## Selecting a crystal from crystals that contain copper by its mean nearest-neighbour distance

To find which of 13 crystals that contain copper reaches a mean nearest-neighbour distance of 2.80 Å within 0.02 Å, the candidates are calculated in turn with PET-OMat-S in UPET.

The candidates are listed below together with their mean atomic mass, which does not need to be calculated.

| candidate | structure | mean atomic mass (u) |
|---|---|---|
| Al3Ga3Cu2 | P-4m2 | 52.2 |
| GaInCu2Te4 | I-4 | 102.8 |
| Mn2CuIr | Pmmm | 91.4 |
| Al3Cu2Ru5 | P2/m | 71.3 |
| LiTlCuAu | F-43m | 118.0 |
| Al5Ni2Cu2Ir | Cm | 57.2 |
| NbCu | CsCl type | 78.2 |
| NaCu3Ru2S6 | C2/m | 50.7 |
| Cu3AsS4 | P-43m | 49.2 |
| Al2NiCu | R3m | 44.1 |
| Al4CuPd | P4/mmm | 46.3 |
| Ni6Cu2C | Fm-3m | 54.6 |
| Al4NiCu3 | Pmmm | 44.7 |

Earlier results for crystals that contain copper show that those with a higher mean atomic mass mostly have a larger mean nearest-neighbour distance. The next candidate is chosen with this in mind.

The first calculation is for Al3Cu2Ru5. Its mean nearest-neighbour distance comes out as 2.57 Å. Since the value is too low, a candidate with a higher mean atomic mass is chosen next. This is GaInCu2Te4, whose mean atomic mass is 102.8 u, and its result is 2.64 Å. Because the value is too low, the search turns to LiTlCuAu, which has a higher mean atomic mass (118.0 u). The calculation gives 2.80 Å. This crystal is the one that was looked for, so the search ends here.